## Matching a wanted band gap within crystals of four elements

We search 13 crystals of four elements for a band gap of 3.367 eV, within 0.100 eV, running PBE in CP2K 2026.2 on a single candidate at each step. The following table lists the mean nearest-neighbour distance for each candidate, taken from earlier calculations.

```
candidate    structure  mean nearest-neighbour distance (Å)
Al2In5SbAs6       Imm2                                 2.64
CsAlSO            Imma                                 2.33
Lu2Ru2SiGe      Pmn2_1                                 2.62
Sc2SiGeO7           Cm                                 1.76
ScNbPb2O6       P4/mmm                                 2.17
Li4GaIn2As        R-3m                                 2.76
BaCuAgO2          C2/c                                 2.06
Sc4AlInN6         Cmmm                                 2.18
TaAl2PO8            P2                                 1.79
MgHgPbSe3          P-6                                 2.85
Ti2AlCuO6           R3                                 1.91
Ti2NbCN2          P3m1                                 2.14
YGa2InO6         P-3m1                                 2.02
```

The search draws on earlier results for crystals of four elements, which show that a larger mean nearest-neighbour distance mostly comes with a smaller band gap. For the first candidate, Sc2SiGeO7, the calculation yields a band gap of 4.346 eV. The result lies above the target. We move to a larger mean nearest-neighbour distance and take YGa2InO6 (2.02 Å), which yields 1.623 eV. We next calculate Ti2AlCuO6, whose mean nearest-neighbour distance of 1.91 Å lies nearest to the estimate of about 1.85 Å from a straight line through the last two results. It gives 1.037 eV. For Ti2AlCuO6, the rule of thumb fails: the result moves away from the target. The mean nearest-neighbour distance is therefore only a rough guide, and we keep searching. Since the value is too low, the next choice is TaAl2PO8, with a smaller mean nearest-neighbour distance of 1.79 Å. The calculation returns 3.433 eV. With this result, the crystal matches the target, and the search finishes.